Target substitution energy: a search over mercury-doped crystals

We search 16 mercury-doped crystals for a substitution energy of 0.43 eV, within 0.08 eV. Each candidate is calculated in turn with HSE06 in the unnamed code. Earlier calculations give the change in volume per atom for each candidate. These values are listed below.

```
candidate,crystal structure,defect,change in volume (%)
ZnCdSi2P4,I-4,"Hg-doped, cell of 40 atoms",-0.087
La2MgZn3Al4,P-4m2,"Hg-doped, cell of 30 atoms",1.057
NbAl3,I4/mmm,"Hg-doped, cell of 36 atoms",1.023
BeCdGe2P4,I-4,"Hg-doped, cell of 40 atoms",-0.101
In2Au,antifluorite,"Hg-doped, cell of 24 atoms",0.324
TaAl3,I4/mmm,"Hg-doped, cell of 36 atoms",1.318
Al5Mo,R-3c,"Hg-doped, cell of 48 atoms",0.987
In2Pt,antifluorite,"Hg-doped, cell of 24 atoms",0.104
AlAgTe2,I-42d,"Hg-doped, cell of 32 atoms",0.985
Mg2InPN4,Pmn2_1,"Hg-doped, cell of 64 atoms",0.568
ZnAg2I4,Pmn2_1,"Hg-doped, cell of 28 atoms",1.356
Zn4CdTe4Se,Imm2,"Hg-doped, cell of 50 atoms",0.023
Al2GaCo3,P4/mmm,"Hg-doped, cell of 24 atoms",2.867
Al3Ni2,P-3m1,"Hg-doped, cell of 30 atoms",1.611
ZnCN2,I-42d,"Hg-doped, cell of 48 atoms",2.260
Cu3AsS4,Pmn2_1,"Hg-doped, cell of 32 atoms",3.025
```

Among mercury-doped crystals, earlier results link a larger change in volume per atom to a higher substitution energy in most cases. We use this to choose.

1. The first candidate is Hg-doped ZnAg2I4. Its substitution energy comes out at 0.99 eV.
2. This is too high. A crystal with a smaller change in volume per atom is next: Hg-doped Mg2InPN4, with 0.568 %. It gives 3.46 eV.
3. This goes against the rule of thumb: Hg-doped Mg2InPN4 moved the value away from the target. So the change in volume per atom alone does not decide it. We continue. To bring the value down, a crystal with a smaller change in volume per atom is chosen. This is Hg-doped BeCdGe2P4 (-0.101 %), which gives 0.47 eV.

This crystal is the one that was looked for.